Here we go through 13 films that contain cadmium, calculating the electron affinity of one at a time with PBE in VASP, until one reaches 2.921 eV within 0.060 eV. We took the structures as relaxed with PBEsol and did not relax them again.

Here are the band gaps of the candidates, from calculations done before.

| candidate | crystal structure | film | band gap (eV) |
|---|---|---|---|
| CaCdF4(11-20) | R-3m | 7.6 Å | 4.062 |
| Cd2Pb3Te5(100) | C2/m | 19.2 Å | 0.449 |
| CdTe(110) | zinc blende | 13.8 Å | 1.296 |
| CdSe(11-20) | wurtzite | 6.5 Å | 1.817 |
| CdPbTeSe(11-20) | R3m | 4.3 Å | 1.512 |
| Be3CdSeS3(11-20) | R3m | 9.0 Å | 1.750 |
| CdS(10-10) | NiAs type | 9.9 Å | 0.746 |
| CdHgTeSe(11-20) | – | 9 Å, Se at the surface | 0.751 |
| ZnCd2SeS2(010) | Imm2 | 6.1 Å | 1.659 |
| Mg2Cd3O5(001) | – | 12 Å, Mg at the surface | 0.605 |
| Cd3Te2Se(100) | Imm2 | 9.0 Å | 1.469 |
| CdSnO3(001) | C2/m | 7.0 Å | 1.402 |
| MgZnCdTe3(10-10) | P6_3mc | 11.6 Å | 1.610 |

Among films that contain cadmium, a larger band gap has in earlier results mostly gone with a smaller electron affinity, and we use this to pick the next candidate. First we calculate Mg2Cd3O5(001) and obtain 4.330 eV. We need a lower value, so we choose CdSe(11-20) with its larger band gap of 1.817 eV. It gives 3.987 eV. The result is above the target. Next is CaCdF4(11-20), with a larger band gap of 4.062 eV, which gives 2.901 eV. This is the crystal we were after, which ends the search after three runs.